## Search among crystals of three elements for a given shear modulus

The task is to find which of 9 crystals of three elements has a shear modulus of 27 GPa, within 2 GPa. The shear modulus is calculated for one candidate at a time with PET-OMat-S in UPET.

The mean nearest-neighbour distance of each candidate is known from earlier calculations and is listed below.

| candidate | structure | mean nearest-neighbour distance (Å) |
|---|---|---|
| DyFePd4 | P-6m2 | 2.710 |
| InAu2Pd | Pmmm | 2.918 |
| Zr3CN | R3m | 2.281 |
| Cr3Mo3Sn2 | R32 | 2.546 |
| Cd3PbSe4 | Pm-3m | 2.938 |
| Si5Ge6Sn | Pmm2 | 2.440 |
| Al2Ni7Si2 | P-6m2 | 2.340 |
| FeNi2Pt | Pmmm | 2.528 |
| Co2NiRu | P3m1 | 2.486 |

Previous results for crystals of three elements point to an opposing tendency, namely that a larger mean nearest-neighbour distance mostly accompanies a lower shear modulus. This informs the choice. The first calculation, for Al2Ni7Si2, yielded 63 GPa. As the value is too high, the search moved to a larger mean nearest-neighbour distance, choosing DyFePd4 (2.710 Å). The calculation gave 42 GPa. The result exceeds the target. The next candidate is therefore InAu2Pd, whose mean nearest-neighbour distance is larger at 2.918 Å. Its result was 26 GPa. The result matches the target of 27 GPa, so this is the crystal that was looked for. The search took three runs.